Which of 9 crystals of space group C2/m has a minimum direct gap of 2.6 eV, within 0.1 eV? To answer this, we calculated the minimum direct gap of the candidates one at a time, with PBE in VASP. As a starting point, the volume per atom of each candidate, obtained in earlier calculations, is given in the table below.

| candidate | volume per atom (Å³) |
|---|---|
| ZnAg2SnO4 | 14.08 |
| ZrPt2SnS8 | 22.39 |
| Pb6S5O | 25.37 |
| LuGaAg2O4 | 14.16 |
| Li5TaO5 | 9.95 |
| Ga4SnO8 | 12.08 |
| LaLuCu2O4 | 16.44 |
| Bi4PBrO4 | 19.88 |
| NaSc2CuO4 | 12.93 |

Since earlier work on crystals of space group C2/m found that a larger volume per atom usually accompanies a smaller minimum direct gap, the candidates were chosen with this in mind.

The first candidate was ZrPt2SnS8, whose minimum direct gap came out as 0.9 eV. This is too low, so we turned next to a crystal with a smaller volume per atom, namely LaLuCu2O4, whose volume per atom is 16.44 Å³. It gave 2.6 eV. That matches the target of 2.6 eV, and the search was complete.